## Which biaxial strain in the (001) plane brings NaFeAs (P4/nmm) to the wanted volume per atom?

At which biaxial strain in the (001) plane does the volume per atom of NaFeAs (P4/nmm) come to 17.836 Å³, within 0.020 Å³? We run PET-OMat-S calculations in UPET to find out. At present the workflow accepts just the settings -3, -2, -1 and 0 %.

We start at 0 % and get 18.094 Å³. The last run leaves the value too high. It is known that stretching a crystal usually gives it more volume. Accordingly, the next run takes -1 %, giving 17.945 Å³. The last two runs define a straight line that meets the target at roughly -1.7 %. We take -2 %, the nearest available setting, and obtain 17.823 Å³. The result matches 17.836 Å³ within the tolerance, and the search stops after three runs.